This part searches for a value of the biaxial strain in the (0001) plane that brings the band gap of Al4GaInSb6 (P3m1) to 0.658 eV. Results within 0.009 eV count as a match. The method is HSEsol, and the program is VASP. These calculations start from structures that had already been relaxed with PBE. The set of possible settings is -0.8, 0, +0.8 and +1.6 %, and no others can be run.

A first run is made at 0 %. It gives 0.781 eV. So far the value is too high. A single run cannot show the direction. The next run is at +0.8 %. It gives 0.723 eV. I drew a straight line through the last two results. It meets the target at about +1.70 %. The nearest setting is +1.6 %, which gives 0.659 eV. This value is close enough to 0.658 eV. No further runs are needed.

The runs described so far are listed below. The first run is at the top.

```
strain (%)  band gap (eV)
0                   0.781
0.8                 0.723
1.6                 0.659
```